Among 14 crystals of space group C2/c, I looked for one with a band gap of 4.284 eV to within 0.200 eV, running LDA in VASP on one candidate after the other. These runs start from structures that had already been relaxed with r2SCAN. The table below gives the known mean atomic mass of each candidate.

| candidate | mean atomic mass (u) |
|---|---|
| Ta2O5 | 63.1 |
| Sr2ZnPd2 | 90.7 |
| Ta2S5 | 74.6 |
| Hf2N2O | 80.2 |
| Sr3Si2Sb4 | 89.6 |
| MgZn2 | 51.7 |
| AuO | 106.5 |
| SbO2 | 51.3 |
| Y2Ge2O7 | 39.6 |
| Ge2SnO6 | 40.0 |
| GaCuW2O8 | 52.4 |
| Ga2Ge2O7 | 36.1 |
| SiGe | 50.4 |
| Sc2Ge2O7 | 31.6 |

In earlier results for crystals of space group C2/c, the mean atomic mass and the band gap mostly move in opposite directions. A higher mean atomic mass therefore points to a smaller band gap, and that guides the choice. I started with Ga2Ge2O7 and got a band gap of 2.714 eV. The last result lies below the target. Going to a lower mean atomic mass, the choice is Sc2Ge2O7 with 31.6 u, giving 4.281 eV. That result is within the tolerance of the target, so this is the crystal the search was after.